This entry tracks the search for the strain along [001] under uniaxial stress that brings the transverse strain of K2OsBr6 (Fm-3m) to −0.555 %, within 0.060 %, using PBEsol calculations in VASP. The available runs cover -2, -1, +1 and +2 %, and nothing in between or beyond.

Starting at +1 %, we get −0.354 %.
The value so far is too high. Since a crystal that is stretched in one direction usually shrinks across it, the next setting to try is +2 %, which gives −0.670 %.
Neither +1 % nor +2 % gives a result within the tolerance, although the target of −0.555 % lies between them and no setting sits in between. The best available is +2 %, which gives −0.670 %. Drawing a straight line between the two results, the target would be reached at roughly +1.6 %.